We search 11 films with (110) faces for an ionisation energy of 4.7 eV, within 0.1 eV, calculating one candidate after another with r2SCAN in VASP. The crystal structures were relaxed beforehand with PBE, a different method from the one used here. Here is the band gap of each candidate, as found in earlier calculations.

```
candidate,crystal structure,film,band gap (eV)
SiO2(110),I-4,6.3 Å,4.0
SiC(110),zinc blende,"9.3 Å, H-capped",2.4
GaSb(110),zinc blende,17.6 Å,0.6
AlAs(110),zinc blende,8.1 Å,1.5
CsTl2I3(110),–,"10 Å, Tl at the surface",2.1
InSb(110),zinc blende,11.7 Å,0.8
AgInTe2(110),I-42d,7.0 Å,1.3
Sn(110),diamond,"4.7 Å, H-capped",1.5
InP(110),zinc blende,10.5 Å,1.4
TiSnS4(110),Imma,7.6 Å,0.8
SiS2(110),–,"10 Å, S at the surface",2.8
```

Among films with (110) faces, a larger band gap has mostly gone with a higher ionisation energy in earlier results. That guides which candidate we try.

The first calculation, for TiSnS4(110), gives an ionisation energy of 6.4 eV.

Above the target, so a smaller band gap is next: GaSb(110) with 0.6 eV. Result: 4.7 eV.

This is the crystal we were after, found after two runs.